## A step-by-step screen of crystals of three elements for a wanted Young's modulus

Here we search among 10 crystals of three elements for a crystal with a Young's modulus of 291.2 GPa, give or take 10.0 GPa. Each candidate is calculated separately with PET-OMat-S in UPET. For each candidate we also know the volume per atom from previous calculations. These values are collected in the following table.

| candidate | volume per atom (Å³) |
|---|---|
| TiAlPt2 (P4/mmm) | 15.06 |
| GdScSi2 (Amm2) | 20.41 |
| HfTiC (R3m) | 14.84 |
| NaAgCl2 (R-3m) | 22.60 |
| TaSeN (P4/nmm) | 14.17 |
| PdPt5Ge3 (Amm2) | 15.80 |
| Fe6CoPt (Amm2) | 12.35 |
| TaSi4C5 (Cm) | 11.24 |
| AlFe5Si4 (P4/mmm) | 10.69 |
| Ti2Ta3C5 (C2/m) | 10.85 |

We can let earlier results guide the search. Among crystals of three elements, those with a larger volume per atom have mostly shown a lower Young's modulus. A first calculation for GdScSi2 gives 136.1 GPa. Since the result is too low, the next candidate should have a smaller volume per atom. TiAlPt2, at 15.06 Å³, gives 166.5 GPa. This is too low, so we next try a crystal with a smaller volume per atom: Ti2Ta3C5, whose volume per atom is 10.85 Å³. It gives 452.9 GPa. Estimate by straight line: volume per atom ≈ 13.23 Å³. Next Fe6CoPt (12.35 Å³): 198.3 GPa. A linear estimate from the last two results gives a volume per atom of about 11.80 Å³. The closest remaining candidate is TaSi4C5, at 11.24 Å³. The result is 290.2 GPa. Since this result falls within the tolerance, we have found the crystal that matches 291.2 GPa, after five runs.